**Dependence of the volume per atom of CdAs2O6 (P-31m) on biaxial strain in the (0001) plane**

This section determines the biaxial strain in the (0001) plane at which the volume per atom of CdAs2O6 (P-31m) reaches 11.12 Å³, within 0.02 Å³, using PBEsol calculations in VASP 6.6.1. Calculations are available only at the settings -1.5, -0.75, 0, +0.75 and +1.5 %.

A first calculation at 0 % yields 11.20 Å³.

The value obtained so far is too high. Since stretching a crystal usually gives it more volume, the next run uses -1.5 %, which gives 11.02 Å³.

By a linear estimate through the last two points, the target lies at about -0.67 %. The next run therefore uses -0.75 % and gives 11.11 Å³.

This is within the tolerance, and the search ends after three runs.